The volume per atom of crystals that contain barium: a search for a wanted value

We now ask which of 10 crystals that contain barium has a volume per atom of 25.122 Å³, within 0.400 Å³. The volume per atom is calculated with OFR2 in VASP, one candidate at a time.

For every candidate the mean atomic mass is known in advance, as listed below.

\begin{tabular}{lr}
\hline
candidate & mean atomic mass (u) \\
\hline
BaAl2AuGe (I4mm) & 92.2 \\
BaW2O6 (C2/m) & 66.8 \\
BaZrO3 (cubic perovskite) & 55.3 \\
Ba2Al3InO8 (P3) & 42.7 \\
BaSrNbAlO6 (F-43m) & 44.1 \\
Ba3CaRu2S9 (P-3m1) & 62.8 \\
BaIn2AuGe (I4mm) & 127.3 \\
BaNiIr2 (R3m) & 145.1 \\
Ba2ScTaO6 (Fm-3m) & 59.7 \\
Ba2NbAlO6 (Fm-3m) & 49.1 \\
\hline
\end{tabular}

For crystals that contain barium, earlier results suggest a simple trend: the mean atomic mass and the volume per atom tend to rise together, so a higher mean atomic mass mostly means a larger volume per atom. We let this trend guide the search.

1. We start the search with Ba2Al3InO8 and obtain 15.675 Å³.
2. That lies below the target, so we look for a higher mean atomic mass. The choice is BaIn2AuGe, whose mean atomic mass is 127.3 u, and the result is 25.271 Å³.

With this, the target of 25.122 Å³ is met, and the search among the crystals ends.